# A target ionisation energy among films that contain germanium

The search asks which of 12 films that contain germanium has an ionisation energy of 8.443 eV, within 0.200 eV. The ionisation energy is calculated with PBE in VASP, one candidate at a time. The table below shows the mean nearest-neighbour distance of every candidate, as known from earlier calculations.

```
candidate,crystal structure,film,mean nearest-neighbour distance (Å)
Zn3Si2GeN6(10-10),P31m,14.0 Å,1.80
GeO2(100),rutile,4.5 Å,1.84
ZrGeTe4(110),Cmc2_1,7.7 Å,2.74
GeTe(11-20),R3m,4.2 Å,2.80
SiGeO4(110),C222_1,5.1 Å,1.67
Sc2GeTe4(100),I-4m2,5.9 Å,2.79
GeSnO4(010),Cmmm,10.0 Å,1.96
Si4GeC(010),Cm,3.6 Å,1.99
RuGeS(100),Pmn2_1,5.9 Å,2.34
ZnGeP2(110),I-42d,7.8 Å,2.32
Mg2Ge(111),antifluorite,3.7 Å,2.73
Ge2SiN4(010),P2_1/m,4.6 Å,1.74
```

For films that contain germanium, earlier results show that the mean nearest-neighbour distance and the ionisation energy mostly move in opposite directions, with a larger mean nearest-neighbour distance usually meaning a lower ionisation energy. This pattern guided which candidates were tried.

A first calculation, for GeSnO4(010), returns 7.159 eV. Being below the target, this calls for a smaller mean nearest-neighbour distance. The next candidate is therefore SiGeO4(110), whose mean nearest-neighbour distance of 1.67 Å leads to 8.437 eV. That result matches the target of 8.443 eV, so this crystal is the one that was sought.